# ZrTiSi2Ge2 (P2): finding the right biaxial strain in the (001) plane for a target in-plane stress

What biaxial strain in the (001) plane puts the in-plane stress of ZrTiSi2Ge2 (P2) at -1.1 GPa? Within 0.3 GPa is good enough. We try settings one by one with PBE in VASP 6.6.1. Runs are possible at -1, -0.5, +0.5 and +1 %. That's the full list.

Start with +1 %. It comes out at 2.4 GPa.

So far the value is too high. We know that more stretching needs more tensile stress. So the next setting is -0.5 %. It gives -1.3 GPa. -1.3 GPa at -0.5 %. That's close enough to -1.1 GPa, and we stop after two runs.